Which of 10 films that contain sulfur has an ionisation energy of 4.3 eV, within 0.1 eV? To find out, I calculated the ionisation energy of the candidates one at a time with PBEsol in GPAW 26.7.0.

The following table gives the mean nearest-neighbour distance of the candidates, taken from earlier calculations.

| candidate | crystal structure | film | mean nearest-neighbour distance (Å) |
|---|---|---|---|
| CdPb2SeS2(10-10) | P-3m1 | 10.7 Å | 2.7071 |
| PdSeS(100) | Pca2_1 | 8.5 Å | 2.2777 |
| KBiS2(110) | P4/mmm | 17.8 Å | 2.7378 |
| LuCuS2(11-20) | P3m1 | 3.8 Å | 2.3010 |
| PbS(001) | rock salt | 14.7 Å | 2.8172 |
| Li2S(110) | antifluorite | 10.1 Å | 2.4189 |
| NaBiS2(11-20) | R-3m | 12.0 Å | 2.6613 |
| Zn2TeS(11-20) | R3m | 8.1 Å | 2.3565 |
| Al6SeC3S2(10-10) | P31m | 10.4 Å | 2.0158 |
| ZnGa2S4(101) | I-42m | 18.6 Å | 2.2758 |

For films that contain sulfur, earlier results indicate that the ionisation energy is mostly lower where the mean nearest-neighbour distance is larger. The choice of candidates followed this.

Starting with LuCuS2(11-20), I obtained an ionisation energy of 5.2 eV.

The result being too high, the next candidate was CdPb2SeS2(10-10), which has a larger mean nearest-neighbour distance (2.7071 Å). It gave 5.0 eV.

That is too high, so I took a crystal with a larger mean nearest-neighbour distance next: PbS(001), with a mean nearest-neighbour distance of 2.8172 Å. It gave 4.3 eV.

This is the crystal I was looking for, so the search ends here.